The search covers 8 crystals of space group Pm-3m and seeks a transverse speed of sound of 2.372 km/s, within 0.040 km/s, using PBE in Quantum ESPRESSO for one candidate after another.

Each candidate comes with a known mean atomic mass, given below.

| candidate | mean atomic mass (u) |
|---|---|
| Sr3CdF8 | 44 |
| Ca3PI3 | 76 |
| TiO | 32 |
| La4P3S | 85 |
| Ca3GeP | 45 |
| Li8SeO3 | 15 |
| La3PbC | 127 |
| Ge | 73 |

Earlier results for crystals of space group Pm-3m show that those with a higher mean atomic mass mostly have a lower transverse speed of sound. This guides the choice of candidates.

The search starts with Li8SeO3, whose transverse speed of sound comes out at 3.496 km/s. Since the value lies above the target, the search picks La4P3S, whose mean atomic mass of 85 u is higher. It gives 2.959 km/s. That is too high, so the next candidate has a higher mean atomic mass: La3PbC, with a mean atomic mass of 127 u. It gives 2.341 km/s. This crystal is the one the search looks for, so the search stops here.